## Search among films with (100) faces that contain ruthenium for a prescribed maximum atomic spin moment

Among 10 films with (100) faces that contain ruthenium, a crystal with a maximum atomic spin moment of 0.379 μB, within 0.080 μB, was sought. The maximum atomic spin moment was calculated for one candidate at a time with PBEsol in VASP. The candidates and their densities of states near the Fermi level, as obtained in earlier calculations, are as follows.

| candidate | crystal structure | film | DOS within 0.2 eV of the Fermi level (states/eV per atom) |
|---|---|---|---|
| CoCu3Ru(100) | – | 7 Å, Ru at the surface | 0.94 |
| Co6Ru(100) | C2/m | 11.7 Å | 1.52 |
| Zn2CdRu(100) | – | 7 Å, Cd at the surface | 0.61 |
| Co3Ru3Si3Ge2Sn(100) | – | 14 Å, Sn at the surface | 0.57 |
| CoRuSiGe(100) | P2_1 | 9.2 Å | 0.53 |
| AlCo3Ru2(100) | – | 9 Å, Al at the surface | 1.24 |
| Fe3NiRu(100) | – | 12 Å, Ru at the surface | 1.41 |
| Sr2NbRuO6(100) | I4/m | 8.4 Å | 0.36 |
| Al4Co3Ni2Ru3(100) | P2/m | 6.1 Å | 1.15 |
| SmRuSi(100) | P4/nmm | 4.2 Å | 3.76 |

Within films with (100) faces that contain ruthenium, earlier results link a higher density of states near the Fermi level to a larger maximum atomic spin moment in most cases. The candidates were chosen on this basis.

Starting with CoRuSiGe(100), the maximum atomic spin moment comes out as 0.000 μB.

This is below the target, so a crystal with a higher density of states near the Fermi level was chosen next: Zn2CdRu(100), whose density of states near the Fermi level is 0.61 states/eV per atom. It gives 0.427 μB.

This crystal is the one sought, and the search ends after two runs.